The question is which of 9 crystals that contain indium has a band gap of 0.58 eV, within 0.06 eV. The band gap is calculated with vdW-DF-C09 in SIESTA 5.4.2, one candidate at a time. For each candidate, the mean nearest-neighbour distance is available from earlier calculations:

```
candidate	structure	mean nearest-neighbour distance (Å)
AlGaIn2O6	P-6m2	1.978
InAg	Imma	2.880
InP	wurtzite	2.565
LuScIn2N4	P2/m	2.297
AlGaIn2Sb4	R3m	2.720
VInO4	Cmmm	1.911
InCu2	P6_3/mmc	2.581
InSb3S6	R3m	2.700
InSbTeSe2	R3m	2.874
```

For crystals that contain indium, earlier results suggest that a larger mean nearest-neighbour distance usually comes with a smaller band gap, so the choice follows that trend.

1. A first run on InCu2 yields 0.00 eV.
2. The value falls short, so the choice falls on LuScIn2N4, which has a smaller mean nearest-neighbour distance of 2.297 Å. It gives 1.55 eV.
3. The last two results, joined by a straight line, reach the target at a mean nearest-neighbour distance of about 2.475 Å. So next is InP, with 2.565 Å, giving 0.56 eV.

It falls within the tolerance, so the crystal has been found.